Target longitudinal speed of sound among crystals of space group R-3m

One candidate at a time, MACE-MPA-0 calculations in MACE give the longitudinal speed of sound of 11 crystals of space group R-3m, until one reaches 3.893 km/s within 0.200 km/s.

The table lists the volume per atom of the candidates, taken from earlier calculations.

```
candidate	volume per atom (Å³)
EuZnS2	20.951
Mg6ZnSe7	20.607
Si3Ge3N8	9.210
AgMo	16.457
Mn2GaCo4Sn	12.656
Pt3Ru2	15.001
CsTe2Se6	36.037
SiGe5N8	9.895
LuSiO	16.144
AlGa2In2N5	10.735
Sn2Te3S	31.515
```

The choice is guided by earlier results for crystals of space group R-3m: where the volume per atom is larger, the longitudinal speed of sound is mostly lower.

1. Si3Ge3N8 comes first and gives 9.884 km/s.
2. The value is above the target. A candidate with a larger volume per atom, CsTe2Se6 at 36.037 Å³, gives 2.314 km/s.
3. By a straight line through the two latest results, the target lies near a volume per atom of 30.441 Å³. Sn2Te3S, at 31.515 Å³, is nearest and gives 2.399 km/s.
4. The value is below the target. A candidate with a smaller volume per atom, EuZnS2 at 20.951 Å³, gives 3.903 km/s.

This is within tolerance of the target, 3.893 km/s, so this crystal is the one sought. The search took four runs.